An electron affinity of 3.50 eV, within 0.09 eV, is the target of this search among 9 films that contain tin. For each candidate, the electron affinity is obtained from a separate HSE06 calculation in the unnamed plane-wave code.

Earlier calculations provide the band gap for each candidate. These values are collected below.

| candidate | crystal structure | film | band gap (eV) |
|---|---|---|---|
| Ca2SnO4(100) | Pbam | 14.3 Å | 3.1 |
| Ag2SnSeS2(100) | Cmc2_1 | 6.1 Å | 2.7 |
| Sr2SnO4(110) | Cmce | 13.0 Å | 4.0 |
| SnPb3O6(11-20) | R-3 | 5.9 Å | 2.6 |
| Ba2Sn3O8(110) | C2/m | 17.1 Å | 3.6 |
| GeSn4Te5(100) | I4 | 19.7 Å | 0.9 |
| BeAg2SnS4(100) | I-4 | 14.1 Å | 2.5 |
| CdSnO3(11-20) | R3c | 11.1 Å | 2.2 |
| Ag2SnTe2Se(010) | Cmc2_1 | 20.1 Å | 0.9 |

Earlier results for films that contain tin show that those with a larger band gap mostly have a smaller electron affinity. This is used to guide the choice of candidates. The calculation of SnPb3O6(11-20) is carried out first and gives 3.31 eV. This result is below the target, so a crystal with a smaller band gap is taken next: BeAg2SnS4(100), whose band gap is 2.5 eV. It gives 3.56 eV. This is within the tolerance around the target of 3.50 eV, so this crystal is the one sought. The search is ended after two runs.